The question was at which pressure the volume per atom of YSe (rock salt) would reach 23.516 Å³, within 0.020 Å³, and we answered it with SCAN calculations in GPAW 26.7.0. Only the settings 0, 0.5, 1 and 1.5 GPa are admissible for the calculations.

At 0 GPa, the starting point, the calculation gave 23.785 Å³. At this point the value was too high. We knew that pressure lowers the volume per atom, so we moved to 1 GPa, which gave 23.506 Å³. That landed within the tolerance, which ended the search.